To find a crystal among 9 crystals of three elements with a density of 8.7 g/cm³ to within 0.2 g/cm³, sequential PBEsol calculations were carried out in GPAW 26.7.0.

The table below gives the known mean atomic mass of each candidate.

| candidate | mean atomic mass (u) |
|---|---|
| NaBH4 (Cmcm) | 6.31 |
| Ca4Te3Se (Pm-3m) | 77.76 |
| LaNi2As2 (I4/mmm) | 81.23 |
| MgSnO3 (Cm) | 38.20 |
| Tl2PbSe3 (C2/m) | 142.15 |
| K2SeBr6 (Fm-3m) | 70.73 |
| SiGeSn (Imm2) | 73.14 |
| Na2LiTe3 (Cmcm) | 72.62 |
| CuHg2Bi (Heusler) | 168.43 |

Earlier results for crystals of three elements showed that those with a higher mean atomic mass mostly had a higher density. This trend guided the choice of candidates.

First, 4.8 g/cm³ was obtained for SiGeSn. The result fell short of the target, so a candidate with a higher mean atomic mass was calculated next. For Tl2PbSe3, with 142.15 u, the result was 8.8 g/cm³. This crystal was therefore identified as the one sought, and the search ended after two runs.